We search for the pressure that brings the minimum direct gap of AlP (zinc blende) to 4.36 eV within 0.02 eV, using G0W0@PBE in VASP 6.6.1. We relax all structures with PBEsol before these calculations. We can run calculations only at 0, 1.5, 3 and 6 GPa.

Starting at 0 GPa, the result is 4.20 eV. The first run takes the outermost setting and undershoots the target. With settings available on one side only, 1.5 GPa comes next and produces 4.35 eV. That meets the target of 4.36 eV within the tolerance, and the search stops.